This section finds the pressure that gives Sr2NiIrO6 (I4/m) a density of 7.2 g/cm³, within 0.1 g/cm³. All runs used PBE as implemented in Quantum ESPRESSO 7.5. Only 0, 4, 8 and 12 GPa are available as settings for the runs.

The run at 0 GPa gives 7.0 g/cm³.

The current result is too low. Because pressure raises the density, the search moved to 4 GPa, which gave 7.2 g/cm³.

The search stops here, since the result matches 7.2 g/cm³ within the tolerance.